The question is at which strain along [010] under uniaxial stress the mean nearest-neighbour distance of Si2CN4 (P2_1/m) reaches 1.590 Å, within 0.001 Å. Calculations with MACE-MPA-0 in MACE 0.3.16 are used to answer it. Only the settings -1, 0, +1 and +2 % were available for the calculations.

The first run, at 0 %, gave 1.585 Å.

The present result is too low, and because stretching a crystal usually moves its atoms apart, the appropriate side of the range is clear. The next run, at +2 %, returned 1.590 Å. This result falls within the accepted tolerance around the target of 1.590 Å. No further setting was tested.